For AlGa2P3 (I-4m2), I searched for the biaxial strain in the (001) plane that brings the mean nearest-neighbour distance to 2.4104 Å ± 0.0010 Å. All runs used GFN1-xTB in tblite 0.8.0. The available settings are limited to -2.4, -1.6, -0.8 and 0 %, and I have no runs at any other value.

Starting point: -2.4 %, result 2.4011 Å. The value so far is too low. Since stretching a crystal usually moves its atoms apart, I moved to -0.8 %, which gave 2.4138 Å. From a straight line through the last two runs I expected the target near -1.23 %. The run at -1.6 %, the nearest setting, gave 2.4074 Å. I found no setting that gives 2.4104 Å within the tolerance. The settings -1.6 % and -0.8 % are adjacent, and their results lie on either side of the target without reaching it. Of the two, -1.6 % comes closest with 2.4074 Å. Interpolating linearly, the target would be reached at about -1.22 %.